The goal is the strain along [100] under uniaxial stress at which TiCu (P4/nmm) has a transverse strain of 0.659 %, to within 0.070 %. Each run uses SevenNet-l3i5 in SevenNet 0.13.0. Only -1.6, -0.8, +0.8 and +1.6 % are open to calculation.

A first calculation at +0.8 % gives -0.333 %. So far the result is too low. We know that a crystal that is stretched in one direction usually shrinks across it. That points to -0.8 %, which gives 0.341 %. A straight line through the last two results points to -1.55 %. The nearest setting we can use is -1.6 %. It gives 0.680 %. Close enough to the target of 0.659 %. The search ends after three runs.